**Finding the biaxial strain in the (0001) plane that gives C (P6_3/mmc) a target in-plane stress**

The aim of this search is to find the biaxial strain in the (0001) plane at which the in-plane stress of C (P6_3/mmc) reaches 11.420 GPa, within 1.000 GPa. The question is answered with rev-vdW-DF2 calculations in Quantum ESPRESSO 7.5. Runs can be carried out only at -1, -0.5, +0.5 and +1 %, so the answer has to be found among these settings.

The first calculation, at +0.5 %, gives 6.083 GPa. More stretching needs more tensile stress, as is known from physics. With the current value too low, this fixes the side on which the next setting lies, and +1 % was therefore run. Its result was 11.868 GPa. The value now agrees with the target of 11.420 GPa within the tolerance, and the search is complete after two runs.